At which strain along [010] under uniaxial stress does the transverse strain of Mg2SiGeN4 (Pc) come to 0.21 %, to within 0.04 %? Calculations with PET-OMat-S in UPET are used to find out. Permitted settings for the runs: -1.5, -0.75, +0.75 and +1.5 %.

At +0.75 %, the calculated value is −0.19 %. So far the value is too low. It is known that a crystal that is stretched in one direction usually shrinks across it. The next setting is therefore −0.75 %, which gives 0.20 %. The result is within the tolerance, so no further runs are needed. Total: two runs.